The aim is to find, among 13 crystals that contain niobium, a crystal whose mean nearest-neighbour distance is 2.1688 Å within 0.0200 Å. Each candidate is calculated in turn with PET-OMat-S in UPET. The table gives the known mean atomic mass for every candidate.

```
candidate,mean atomic mass (u)
Nb4CN3 (P3m1),53.21
NbFeCo3Cu3 (P-4m2),64.52
HfNbGe2 (R-3m),104.16
HfNb3O8 (C2/m),48.77
ErNbO4 (I-4m2),54.03
NbN (I4_1md),53.46
TiTaNb4N6 (P3m1),57.04
Li4LaNbN4 (P2/m),31.56
NbCrMo (Imma),80.28
Nb3Mn3Al2 (R3m),62.19
TaNbAs2 (Pmm2),105.92
NbBiO4 (P-4m2),60.98
Nb3Co4Ag (R-3m),77.79
```

For crystals that contain niobium, earlier results link the mean atomic mass to the mean nearest-neighbour distance. Those with a higher mean atomic mass mostly have a larger mean nearest-neighbour distance. The search makes use of this trend. Starting with Nb3Co4Ag, the result is 2.5370 Å. The result is above the target. A lower mean atomic mass is chosen next: HfNb3O8, with 48.77 u, which gives 2.0652 Å. Drawing a straight line through the last two results gives a mean atomic mass near 55.14 u. ErNbO4, with a mean atomic mass of 54.03 u, is the nearest candidate left and yields 2.0377 Å. The result for ErNbO4 moved away from the target, against the rule of thumb. The mean atomic mass is therefore not all that counts. Since the value is too low, NbFeCo3Cu3 is taken next for its higher mean atomic mass of 64.52 u. The result is 2.5377 Å. A linear estimate from the last two results places the target near a mean atomic mass of 56.78 u. The closest remaining candidate is TiTaNb4N6, at 57.04 u, which gives 2.1816 Å. The crystal therefore meets the target. No further candidates were examined.